# Looking through crystals that contain selenium for a crystal of the right volume per atom

We want to find, among 10 crystals that contain selenium, one with a volume per atom of 31.924 Å³ (within 0.400 Å³). Each candidate is calculated in turn using r2SCAN in GPAW 26.7.0. As a guide, the mean atomic mass of all candidates is listed here.

| candidate | structure | mean atomic mass (u) |
|---|---|---|
| Hg3TeSeS | P3m1 | 140.1 |
| Zn3PbSe2S2 | Cmm2 | 78.2 |
| MgHg4Te4Se | I-4 | 141.6 |
| ZnHgSe2 | P-4m2 | 106.0 |
| Pd2TeSeS2 | Pc | 80.6 |
| NbAg3Te3Se | R3m | 109.8 |
| Ni3Se2 | R32 | 66.8 |
| ZrSnSe4 | I-4 | 87.6 |
| Pb4Te2SeS | P4/mmm | 149.4 |
| Sn3Te2Se | C2/m | 115.1 |

For crystals that contain selenium, earlier results show that those with a higher mean atomic mass mostly have a larger volume per atom. That helps decide which candidate to try next.

The first candidate is Hg3TeSeS, with a volume per atom of 30.476 Å³. Too low, so the next choice is Pb4Te2SeS, whose mean atomic mass is higher at 149.4 u. The result is 31.563 Å³. With this result the crystal counts as a match for 31.924 Å³, and no further candidates need to be checked.